This section seeks the biaxial strain in the (100) plane that brings the volume per atom of Zr3HfO8 (Pmm2) to 11.185 Å³ within 0.030 Å³, using a series of PET-OMat-S calculations in UPET. The set of settings at which calculations were possible is limited to -2, -1, 0, +1 and +2 %.

The first calculation, at −1 %, gives 11.337 Å³.

At this stage the result is too high. It is known that stretching a crystal usually gives it more volume, and the search therefore moves to −2 %. This setting gives 11.197 Å³. The result is therefore within the tolerance, and the search concludes.